In this example we want to find the biaxial strain in the (001) plane at which the band gap of Zn2GaPN4 (I-4) comes to 3.78 eV, within 0.01 eV. We answer this with calculations using HSE06 in the unnamed plane-wave code. Only 0, +1, +2 and +3 % are available as settings for the runs, and any answer must be chosen from among them.

A first run at 0 % gives us 3.86 eV. Since the first run sat at the edge of the available settings and its value was too high, all remaining candidates lie on one side. Of these, +1 % comes next, and it gives 3.78 eV. That result is close enough to the target, 3.78 eV, and the search ends after two runs.